Calculations with PBE in ABINIT are used to find the strain along [100] under uniaxial stress at which the minimum direct gap of Ba2ZrHfO6 (P4/mmm) equals 3.144 eV within 0.010 eV. The choice is limited to 0, +1.5, +3 and +4.5 %, since calculations are possible at these settings and at no others.

The first run, at +3 %, gives 3.228 eV. Since the result is too high and a single run says nothing about direction, +1.5 % is tried next. The result is 3.308 eV. Drawing a straight line through the last two results puts the target near +4.6 %. The run at +4.5 %, the nearest setting, gives 3.138 eV. This is within the tolerance. The search is complete after three runs.

Each run mentioned above appears in the table below, listed in the order it was made.

| strain (%) | minimum direct gap (eV) |
|---|---|
| 3 | 3.228 |
| 1.5 | 3.308 |
| 4.5 | 3.138 |